Search over biaxial strain in the (0001) plane for ZnSiN2 (R3m). Target density: 4.88 g/cm³ ± 0.01 g/cm³. Method PET-OMAD-S, program UPET. Only -1.6, -0.8, 0, +0.8 and +1.6 % are open for calculation.

Run 1: 0 %, result 4.82 g/cm³. As stretching a crystal usually lowers its density, a value that is too low calls for a step toward -0.8 %. That run gives 4.88 g/cm³. That meets the target of 4.88 g/cm³ within tolerance. Search closed after two runs.